### Searching among single layers for a given electron affinity

Which of 10 single layers has an electron affinity of 5.25 eV, within 0.10 eV? To answer this, we calculate the electron affinity of one candidate after another with PBEsol in Quantum ESPRESSO.

Earlier calculations provide the band gap for every candidate. These values are collected below.

```
candidate  band gap (eV)
CrCoCl6            1.129
MnCl2              1.562
MgZnCl4            4.850
MgNiBr3Cl          0.767
NiCl2              0.902
MgTiO3             3.536
NaBiCl4            2.785
TiRuCl6            0.886
LaClO              4.193
Na2SnH6O6          3.989
```

For single layers, earlier results indicate that the electron affinity is mostly smaller where the band gap is larger. The choice of candidate is guided accordingly.

The first candidate is NaBiCl4. Its electron affinity comes out as 4.73 eV.

As the result is too low, we proceed to MnCl2, whose band gap of 1.562 eV is smaller. The calculation gives 4.58 eV.

Contrary to the guide, the value for MnCl2 departs from the target. The band gap does not account for everything, and the search is continued. As the result is too low, we proceed to TiRuCl6, whose band gap of 0.886 eV is smaller. The calculation gives 5.02 eV.

Since the value is too low, the next candidate should have a smaller band gap. We choose MgNiBr3Cl (0.767 eV), which gives 5.35 eV.

This crystal is therefore the one sought, and the search ends here.